### On locating a prescribed transverse speed of sound among crystals of space group Pc

It is asked which of 12 crystals of space group Pc has a transverse speed of sound of 2.603 km/s, within 0.070 km/s. The transverse speed of sound is calculated with MACE-MPA-0 in MACE 0.3.16 for one candidate at a time.

Values of the mean nearest-neighbour distance are available from earlier calculations for all candidates and are summarised in the following table.

```
candidate    mean nearest-neighbour distance (Å)
Cd2SiSnN4                                   1.97
Li2GeSnN2O2                                 1.88
Zn2SiGeSb4                                  2.63
Zn2SiGeAs4                                  2.43
Al4As3P                                     2.43
MnFeCoNi2                                   2.48
HfVO4                                       1.94
Zn2SiGeP4                                   2.31
HfTiS4                                      2.48
TaNbN2                                      2.22
InAgTeSe                                    2.70
Zn2SiGeN4                                   1.87
```

Among crystals of space group Pc, earlier results indicate that the transverse speed of sound is mostly lower where the mean nearest-neighbour distance is larger. The candidates are selected with this in mind. The search begins with Zn2SiGeSb4, and its transverse speed of sound is found to be 1.883 km/s. Since the value falls short of the target, a candidate with a smaller mean nearest-neighbour distance is chosen, namely Zn2SiGeP4 (2.31 Å). The calculation yields 3.300 km/s. Since the value exceeds the target, a candidate with a larger mean nearest-neighbour distance is chosen, namely HfTiS4 (2.48 Å). The calculation yields 2.623 km/s. This crystal is therefore the one that was sought, and the search ends.